From a set of 16 crystals that contain antimony, a crystal with a band gap of 1.31 eV (tolerance 0.07 eV) is sought. The calculations are carried out with HSE06 in VASP, for one candidate at a time. Previous calculations give the following values of the mean nearest-neighbour distance for the candidates.

```
candidate,mean nearest-neighbour distance (Å)
ZnSiSbP (I2_12_12_1),2.40
SnSb (rock salt),3.06
CdSiSb2 (I-42d),2.65
AlIn6Sb7 (R3),2.78
CuAgSb2S4 (Pmn2_1),2.40
Ga4CdSb4Se (R3m),2.62
InAlSb2 (P3m1),2.71
Al4Sb3P (P-43m),2.52
Rh3IrSb4Se4 (R3),2.56
GaCdSbSe (R3m),2.57
LiMgSb (half-Heusler),2.74
Mg2Ge2Sb3As (C2),2.57
Al2Ga2Sb3P (Cmm2),2.51
GaHgSbS (R3m),2.48
GaHgSbSe (R3m),2.56
SbNO (Cc),1.92
```

The search is guided by earlier results for crystals that contain antimony: in these, a larger mean nearest-neighbour distance is mostly accompanied by a smaller band gap.

The initial calculation, for Al4Sb3P, returns 1.46 eV. Too high, so GaCdSbSe is tried next, with a larger mean nearest-neighbour distance of 2.57 Å. Its result is 0.89 eV. This lies below the target. With its smaller mean nearest-neighbour distance of 2.56 Å, Rh3IrSb4Se4 is calculated next and gives 1.28 eV. This lies within the tolerance around the target of 1.31 eV, so this crystal is the one sought. The search required three runs.